At what biaxial strain in the (001) plane does the volume per atom of Zn2InAgSe4 (Pm) reach 24.48 Å³, to within 0.04 Å³? We answer this with calculations using PET-MAD-S 1.6 in UPET. The calculations can be carried out only at the following settings: -3.6, -2.4, -1.2 and 0 %.

The opening run is made at 0 %, and it returns 25.33 Å³. Our value is too high at this stage. Since stretching a crystal usually gives it more volume, the next setting to try is −1.2 %, and it gives 25.05 Å³. Drawing a straight line through the two most recent results, we expect the target near −3.6 %. We therefore run at −3.6 %, the closest setting to hand, and obtain 24.48 Å³. The value is now close enough to 24.48 Å³, and no further runs are needed.